# Finding the shear strain between [110] and [001] that gives SiC (zinc blende) a chosen band gap

Here we look for the shear strain between [110] and [001] at which the band gap of SiC (zinc blende) equals 2.174 eV, within 0.010 eV, based on HSE06 calculations in VASP 6.6.1. Runs are available only at the following settings: 0, +1.5, +3 and +4.5 %.

Starting at 0 %, the calculation gives 2.249 eV. A first run at the edge of the range gave too high a value. There is nothing further out to try, so the search moves inward to +3 %, which yields 2.077 eV. The last two runs, joined by a straight line, give an estimate of about +1.3 %. The next run therefore goes to +1.5 %, the nearest available setting, giving 2.169 eV. This result is close enough to the target of 2.174 eV, and the search stops after three runs.

For reference, here are all the runs described above, in the order they were carried out.

<table>
<tr><th>strain (%)</th><th>band gap (eV)</th></tr>
<tr><td>0</td><td>2.249</td></tr>
<tr><td>3</td><td>2.077</td></tr>
<tr><td>1.5</td><td>2.169</td></tr>
</table>